The question was which of 13 crystals of space group P4/mmm had a density of 9.17 g/cm³, within 0.20 g/cm³. The density was calculated with PBEsol in VASP 6.6.1, one candidate at a time. The mean atomic mass of each candidate was already known and is listed in the following table.

```
candidate	mean atomic mass (u)
ZrHfSiC	77
Co2NiRuSi8	42
BiSe3	111
SrTi2PbS6	58
HfTiCO	64
ZrTaCN	75
VGe2Pb	101
ZnCo2Ni	60
CaMg2PN	27
Sr2HfTiO6	50
InCdTeSe	108
BaPbF4	70
GaInAs2	84
```

For crystals of space group P4/mmm, earlier work had found that the density tended to be higher when the mean atomic mass was higher. This served as a guide in choosing candidates. A first calculation, for HfTiCO, gave a density of 9.87 g/cm³. The result exceeded the target, and a candidate with a lower mean atomic mass was chosen, SrTi2PbS6 at 58 u. This gave 4.64 g/cm³. A straight line through the two most recent results met the target at a mean atomic mass of about 63 u. Since ZnCo2Ni came nearest with 60 u, it was taken next and gave 9.15 g/cm³. This crystal was therefore the one sought, and the search ended after three runs.